Tuning the transverse strain of Al2GaAs2P (P3m1) by strain along [0001] under uniaxial stress

A series of PBE calculations in VASP 6.6.1 was undertaken to establish the strain along [0001] under uniaxial stress at which the transverse strain of Al2GaAs2P (P3m1) lies within 0.03 % of 0.15 %. Calculations can be carried out only at the following settings: -1.5, -0.75, +0.75 and +1.5 %.

The initial run was made at +1.5 % and produced -0.27 %. It is established that a crystal that is stretched in one direction usually shrinks across it. Given that the value so far is too low, the next setting to examine is +0.75 %, and its result is -0.14 %. On a straight-line estimate through the last two results, the target lies at about -0.92 %. The next run was therefore made at -0.75 %, the nearest possible setting, and gave 0.14 %. The tolerance is met, and the search is accordingly closed.